HSE06 calculations in VASP, done one candidate at a time, are used to find which of 11 crystals that contain zinc has an effective hole mass within 0.01 mₑ of 0.45 mₑ.

Earlier calculations provide the minimum direct gap of all candidates, listed here.

| candidate | structure | minimum direct gap (eV) |
|---|---|---|
| ZnSiAs2 | I-42d | 1.8 |
| ZnAlSeN | R3m | 0.3 |
| ZnBeS2 | I-42d | 4.2 |
| ZnSnAsP | I2_12_12_1 | 1.2 |
| ZnAl4As4Se | R3m | 2.5 |
| MgZn3Se4 | P-4m2 | 2.6 |
| Mg2ZnCdSe4 | I-42m | 2.7 |
| ZnBeS2 | Pmc2_1 | 4.5 |
| Zn4SiSn3P8 | C2 | 2.1 |
| ZnS | zinc blende | 3.3 |
| MgZnSe2 | Pmc2_1 | 2.9 |

Among crystals that contain zinc, a larger minimum direct gap has mostly gone with a larger effective hole mass in earlier results. This guides which candidate to try next.

The first candidate is ZnSnAsP, and its effective hole mass comes out as 0.15 mₑ.

This is too low, so we move to a crystal with a larger minimum direct gap: ZnBeS2 (Pmc2_1), with 4.5 eV. It gives 0.58 mₑ.

A linear estimate from the last two results places the target near a minimum direct gap of 3.5 eV. The nearest remaining candidate is ZnS (3.3 eV), which yields 0.40 mₑ.

The value is too low. ZnBeS2 (I-42d), whose minimum direct gap is larger at 4.2 eV, comes next and gives 0.45 mₑ.

With this result inside the tolerance, the search stops here, after four runs.